**Finding the biaxial strain in the (0001) plane that gives CdCl2 (R-3m) a chosen volume per atom**

For CdCl2 (R-3m), the question is which biaxial strain in the (0001) plane brings the volume per atom to 25.367 Å³ within 0.080 Å³. Calculations with PET-OMat-S+D3(BJ) in UPET 0.3.1 were used to find out. The calculations were limited to the settings 0, +1.5, +3 and +4.5 %. Any answer therefore refers to one of these values rather than to a point in between.

Starting at 0 % gives a value of 25.195 Å³. It is known that stretching a crystal usually gives it more volume. As the result up to this point was too low, this pointed towards +1.5 %, which gave 25.607 Å³. None of the available settings met the tolerance. The target, 25.367 Å³, lies between the results for 0 % and +1.5 %, two neighbouring settings, and 0 % comes closest with 25.195 Å³. Drawing a straight line between the two results gives an estimate of about +0.6 % for the target.